The task is to find which of 13 crystals of two elements has a volume per atom of 25.263 Å³, to within 0.500 Å³. We work through the candidates one by one. The calculations use r2SCAN+D3(BJ) in GPAW.

For each candidate, the mean atomic mass is known in advance. The values are listed here.

```
candidate,mean atomic mass (u)
WS2 (P6_3/mmc),82.7
TiTe2 (CdI2 type),101.0
SbS (P-3m1),76.9
AuCl (P4_2/ncm),116.2
InTe (rock salt),121.2
ZrCl3 (P6_3/mcm),49.4
Mg2C (antifluorite),20.2
HfSe2 (R-3m),112.1
SiS2 (Ibam),30.7
SnCl4 (P2/c),52.1
Rb2Se (antifluorite),83.3
GeS2 (CdI2 type),45.6
AsS (zinc blende),53.5
```

For crystals of two elements, earlier results show that the mean atomic mass and the volume per atom mostly rise together. So a higher mean atomic mass points to a larger volume per atom. I chose candidates with this in mind.

For Rb2Se, the first candidate, we get 42.423 Å³.

The value is too high, so the next crystal needs a lower mean atomic mass. We try Mg2C (20.2 u) and get 13.073 Å³.

We draw a straight line through the last two results. It meets the target at a mean atomic mass of about 46.4 u. The nearest remaining crystal is GeS2 (45.6 u). Its result is 19.568 Å³.

Fitting a straight line to the last two results, we expect the target at a mean atomic mass of about 67.9 u. The best match left is SbS, with 76.9 u. This gives 25.418 Å³.

This is within the tolerance of the target. So this is the crystal we were looking for.